This search concerns Al3NO3 (R-3m). We want the strain along [0001] under uniaxial stress at which its mean nearest-neighbour distance is 1.859 Å, within 0.001 Å. All runs use PBE in CP2K. You can run the calculation at -1, 0, +1 and +2 %, but at no other setting.

At 0 %, the first run gives 1.864 Å.

The value so far is too high. Since stretching a crystal usually moves its atoms apart, we move to -1 %. It gives 1.859 Å. This is close enough to 1.859 Å. We stop after two runs.